# Finding the biaxial strain in the (0001) plane that gives Si7SnC8 (P3m1) a chosen minimum direct gap

Let's find the biaxial strain in the (0001) plane at which the minimum direct gap of Si7SnC8 (P3m1) hits 2.21 eV, within 0.04 eV. We use the unnamed code with r2SCAN+SOC for each run. We took the structures as relaxed with r2SCAN and did not relax them again. The list of possible settings is short: -2.4, -1.2, 0, +1.2 and +2.4 %. Nothing outside that list can be run.

First we try 0 %. The result is 2.85 eV. That is too high, and from one run we can't tell which way to go. So we try +2.4 % as well, which gives 2.99 eV. Wrong direction. We turn around and try -1.2 %, which gives 2.57 eV. That step went the right way but not far enough, so we go on to -2.4 %. It gives 2.24 eV. This is close enough to 2.21 eV, and we can stop after four runs.